## Picking one of the crystals that contain germanium by its density

Among 12 crystals that contain germanium, which one comes to a density of 8.596 g/cm³, within 0.300 g/cm³? To find out, PET-OMat-S calculations are run in UPET, one crystal at a time. Each candidate's mean atomic mass is known beforehand:

```
candidate,structure,mean atomic mass (u)
Co2Pt2SiGe,Pm,101.46
PtW2Ge5,P4/mmm,115.74
ErAl2Ge2,P-3m1,73.30
TiNi6SiGe5,P-6m2,60.87
Mn3Fe3Ge2,Pmmm,59.70
HfTaSi3Ge,Cm,86.05
Ge2SeS,P4/mmm,64.07
SiGe5,P3m1,65.21
Mg3SiGe2N6,P31c,27.53
HfW3Si3Ge,Pm,110.86
Mn2SiGe,P2_1,52.65
NiRuSiGe,P2_1/m,65.12
```

The choice is guided by a trend seen earlier for crystals that contain germanium. Those with a higher mean atomic mass mostly show a higher density.

The search begins with Mg3SiGe2N6, whose density is 3.839 g/cm³. Too low, so a higher mean atomic mass is wanted next. SiGe5, with 65.21 u, gives 4.661 g/cm³. Since the value lies below the target, we take HfW3Si3Ge, whose mean atomic mass is higher at 110.86 u. Its result is 11.998 g/cm³. From the last two results, a straight line meets the target at a mean atomic mass of roughly 89.69 u. Among those left, HfTaSi3Ge is nearest with 86.05 u, and its result is 8.857 g/cm³. That matches the target 8.596 g/cm³ within the tolerance, and the search ends after four runs.